Of 8 crystals that contain nitrogen, I want the one whose density is 5.7 g/cm³, within 0.2 g/cm³. Calculations with r2SCAN+D3(BJ) in VASP 6.6.1 are done for one candidate at a time. The mean atomic mass of each candidate is already known and is listed below.

\begin{tabular}{lrr}
\hline
candidate & structure & mean atomic mass (u) \\
\hline
AlB7N8 & Imm2 & 13 \\
InN & rock salt & 64 \\
InB2SbN2 & P3m1 & 48 \\
B5Sb3N8 & P3m1 & 33 \\
B2AsN & Cmm2 & 28 \\
AlB3As2N6 & P3m1 & 24 \\
GaB2N3 & R32 & 22 \\
KN3 & I4/mcm & 20 \\
\hline
\end{tabular}

For crystals that contain nitrogen, earlier results suggest that a higher mean atomic mass mostly goes with a higher density, and the choice of candidates follows this. The calculation for GaB2N3, the first candidate, gives 3.4 g/cm³. Below target. The next choice is InB2SbN2, with a higher mean atomic mass of 48 u, giving 6.6 g/cm³. The result is above the target. I turn to a crystal with a lower mean atomic mass, B5Sb3N8 (33 u), which gives 4.7 g/cm³. Summary after three runs: the search found no crystal. With 5.7 g/cm³ as the target, the search rule and the results in hand place the wanted mean atomic mass between 33 u and 48 u, and no remaining candidate has a value there. The closest result was 6.6 g/cm³, for InB2SbN2.